Problem: 13 crystals that contain niobium are candidates for a longitudinal speed of sound of 6.194 km/s, within 0.100 km/s. We calculate them one by one with r2SCAN in VASP. The table below lists the mean atomic mass of each candidate, known in advance.

```
candidate	structure	mean atomic mass (u)
NbB2	P6/mmm	38.18
Nb3Ag	Fm-3m	96.65
NbS	NiAs type	62.48
Nb2O5	C2/m	37.97
Nb2CN	Imm2	52.96
NbW	Fd-3m	138.37
NbMoN2	P-6m2	54.22
NbC	WC type	52.46
NbCoSi	half-Heusler	59.97
NbC	rock salt	52.46
NbO2	rutile	41.63
HfNbC2	P4/mmm	73.85
Nb3Si	Pm-3n	76.70
```

Use the trend found earlier for crystals that contain niobium: a higher mean atomic mass mostly means a lower longitudinal speed of sound. Candidate 1 is NbW, which gives 5.007 km/s. The result is below the target, so we move to a lower mean atomic mass and take Nb3Ag, at 96.65 u. Result: 4.895 km/s. Nb3Ag goes the wrong way, contrary to the rule of thumb. So mean atomic mass is not the whole story. We go on. To bring the value up, we choose a lower mean atomic mass. HfNbC2 has 73.85 u and gives 7.329 km/s. By a straight line through the last two points, the target needs a mean atomic mass near 84.48 u. Nb3Si, with 76.70 u, is closest among the rest and yields 6.176 km/s. This is the crystal sought, found after four runs.